The task is to pick, from 10 crystals that contain tantalum, the one whose formation energy is -0.439 eV/atom within 0.100 eV/atom. We work through the candidates one by one, using PBEsol in GPAW.

The table below lists the mean nearest-neighbour distance of each candidate, taken from earlier calculations.

| candidate | structure | mean nearest-neighbour distance (Å) |
|---|---|---|
| TaVCo6 | P-6m2 | 2.44 |
| TaSiGe | Fdd2 | 2.58 |
| TaW2 | I4/mmm | 2.74 |
| Ta3Si2Ge4 | C2 | 2.61 |
| TaVO5 | P-1 | 1.80 |
| Mg4Ta2S9 | P-3c1 | 2.43 |
| Ta2Mo3 | C2/m | 2.70 |
| TaNb4C2N3 | P-6m2 | 2.21 |
| Ta3W2C5 | C2/m | 2.18 |
| Na2TaNbO6 | P4/m | 2.08 |

Among crystals that contain tantalum, earlier results show that the formation energy is mostly higher when the mean nearest-neighbour distance is larger. This guides our choice of candidate.

To begin, we take Ta2Mo3, which gives -0.102 eV/atom. The result is above the target. Following the rule of thumb, we move to a smaller mean nearest-neighbour distance and choose Ta3Si2Ge4 (2.61 Å), which gives -0.395 eV/atom. We are now close enough to the target of -0.439 eV/atom, and this crystal is the one we wanted.